# Search among crystals that contain zinc for a wanted Debye temperature

Calculations with PET-MAD-S 1.6 in UPET 0.3.1 were run one candidate at a time to find which of 12 crystals that contain zinc had a Debye temperature of 338.92 K, within 6.00 K.

For each candidate, the volume per atom was available from previous calculations. These values are listed here.

| candidate | structure | volume per atom (Å³) |
|---|---|---|
| MgZn4Te5 | I-4m2 | 29.48 |
| Zn2CdHgS4 | Cm | 22.52 |
| CsZnF3 | cubic perovskite | 14.96 |
| CaZn2AsP | P2/m | 21.58 |
| ZnAl3Ga4 | Cm | 18.92 |
| Zn4SO7 | F-43m | 11.46 |
| ZnAlAsS | R3m | 21.36 |
| Zn6Be4Te6SeS3 | Pm | 22.88 |
| ZnGeSbP | Pmm2 | 24.00 |
| ZnTe | zinc blende | 28.51 |
| Zn8Te5Se2S | Pm | 25.85 |
| MgZnPbS3 | P3m1 | 19.94 |

For crystals that contain zinc, earlier results had shown that the volume per atom and the Debye temperature mostly moved in opposite directions, with a larger volume per atom giving a lower Debye temperature. We relied on this when choosing. The calculation for the first candidate, Zn2CdHgS4, gave 235.22 K. With the result too low, we chose CsZnF3, whose volume per atom of 14.96 Å³ was smaller. Its calculation gave 337.49 K. This crystal met the requirement, and no further candidates were checked.